Runs with MACE-MPA-0+D3(BJ) in MACE 0.3.16 are used to pin down the biaxial strain in the (0001) plane at which the strain normal to the plane of NaRhO2 (R-3m) equals -2.86 %, to within 0.30 %. We can run at -3, -1.5, +1.5 and +3 % and at no other settings.

The first run, at +1.5 %, gives -1.46 %.

Because a crystal that is stretched in a plane usually gets thinner across it, and the current value is too high, +3 % is the setting to try next. It gives -2.88 %.

This meets the target of -2.86 % to within the tolerance, and the search ends.

Between the runs, an interpolation puts the exact value of -2.86 % at about +2.98 %.